# A target bulk modulus among crystals that contain indium

The task is to find, among 13 crystals that contain indium, a crystal whose bulk modulus is 39.0 GPa to within 5.0 GPa. Candidates are computed one by one with PBE in the unnamed code. From earlier calculations, the candidates have these values of formation energy:

```
candidate   structure  formation energy (eV/atom)
GaInCu2O4       P-6m2                      −1.160
ScAl2InO6          R3                      −2.700
Al3GaIn2N6         P1                      −0.707
InCu3O2          Pmma                      −0.394
ScInO3           R-3c                      −2.398
In4SbAs2P          Cm                      −0.186
InSb             Cmcm                      −0.006
Mg2InSn          Cmmm                      −0.117
Al2Ga3InN6         Cm                      −0.616
In6Sb2AsP3       P31m                      −0.153
GaIn5As6           Cm                      −0.252
InHO             Fddd                      −0.673
ScGaInN3         C2/m                      −0.446
```

The choice is guided by what earlier results show for crystals that contain indium, namely that a higher formation energy mostly comes with a lower bulk modulus. Our first choice is Al3GaIn2N6. Its bulk modulus is 164.7 GPa. The value exceeds the target, so we turn to a crystal with a higher formation energy. For InSb, at −0.006 eV/atom, the result is 35.6 GPa. The search is therefore over: this crystal meets the requirement.